I want to find the pressure at which the density of Gd (hcp) reaches 7.3 g/cm³, within 0.1 g/cm³, using PBE calculations in the unnamed code. The settings open to me are -2, -1, 0, 1.8 and 4.2 GPa, and nothing else.

The first run, at 1.8 GPa, gives 8.2 g/cm³.
So far the result is too high. I know that pressure raises the density, so the next setting to try was −1 GPa. It gave 7.5 g/cm³.
The linear estimate from the last two runs is about −1.8 GPa. I used −2 GPa, the closest setting, and got 7.3 g/cm³.
Good enough: the result is within tolerance, and I made three runs in total.